Finding the biaxial strain in the (0001) plane that gives GaIn5P6 (P3m1) a set strain normal to the plane

At which biaxial strain in the (0001) plane would the strain normal to the plane of GaIn5P6 (P3m1) come to -0.580 %, within 0.100 %? We answered this with PBEsol runs in SIESTA. The available runs covered -2, -1, +1 and +2 % and no other settings.

Starting at +2 %, we obtained -1.039 %. So far the value had been too low. As a crystal that is stretched in a plane usually gets thinner across it, the search continued at +1 %, where the result was -0.523 %. This was within the tolerance, and the search ended after two runs. Interpolated between the runs, -0.580 % itself corresponded to about +1.11 %.